For Ga2AsP (P3m1), the aim is a density of 4.56 g/cm³ within 0.04 g/cm³. The share of P replaced by N is varied, and each setting is calculated with PBE in the unnamed code. Only the settings 0, 33.3, 66.7 and 100 % were available for the runs.

Starting at 66.7 %, we obtain 5.18 g/cm³. The value is above the target. Since one run alone does not indicate the direction, we try 33.3 %, which gives 4.89 g/cm³. The direction was right and the step too short. A run further on, at 0 %, gives 4.58 g/cm³. This is within the tolerance of the target, so the search ends here.